# The band gap of MoS2 (P6_3/mmc) as a function of biaxial strain in the (0001) plane

At what biaxial strain in the (0001) plane is the band gap of MoS2 (P6_3/mmc) equal to 0.564 eV, within 0.020 eV? We settle this with LDA calculations in GPAW. The geometries come from an earlier relaxation with PBE+D3(BJ). In this set of calculations, runs are possible at 0, +1.2, +2.4 and +3.6 % and nowhere in between.

At 0 %, the first result is 0.689 eV. We started at the edge of the range and landed too high. From here the search can only go one way, so we try +1.2 %. This gives 0.661 eV. Closer, but short of the target, so the next run is at +2.4 %, a bit further. Result: 0.552 eV. That meets the target, so we stop after three runs. Interpolated between the runs, the setting for exactly 0.564 eV comes out near +2.27 %.